# Searching crystals of space group P4/mmm for a target density

The runs below search 11 crystals of space group P4/mmm for one with a density of 11.9 g/cm³, within 0.3 g/cm³. Candidates are taken in turn, and each is calculated with PBEsol in VASP.

Before any calculation of the target property, the mean atomic mass of every candidate was already available, as listed below.

| candidate | mean atomic mass (u) |
|---|---|
| LaMnSi2 | 62.5 |
| Lu2MgSnO6 | 58.9 |
| TlPd5As | 115.9 |
| Ba2GeSnO6 | 56.2 |
| TaNbO4F2 | 47.0 |
| MgZn3O4 | 35.6 |
| PtRu | 148.1 |
| TiCo2Ag | 68.4 |
| Al2TeS | 53.4 |
| Mn6NiIr | 72.6 |
| SrMg4Si3 | 33.6 |

Earlier results for crystals of space group P4/mmm show that those with a higher mean atomic mass mostly have a higher density, and this guided the choice of candidates. The search begins with SrMg4Si3, and the calculation gives 2.6 g/cm³. The value falls short, so TlPd5As is calculated next, as its mean atomic mass of 115.9 u is higher. This gives 11.9 g/cm³. This crystal is the one that was looked for, and the search stopped here.